At which biaxial strain in the (0001) plane does the mean nearest-neighbour distance of HfSnSe2S2 (P-3m1) reach 2.628 Å, within 0.001 Å? Calculations with rev-vdW-DF2 in VASP 6.6.1 answer this. Runs are possible only at -1.5, -1, -0.5 and 0 %.

With 0 % as the starting point, the value is 2.636 Å.

The value so far is too high. Since stretching a crystal usually moves its atoms apart, the next run moves to -1 %, which gives 2.628 Å. The target of 2.628 Å is met within the tolerance, and the search is complete after two runs.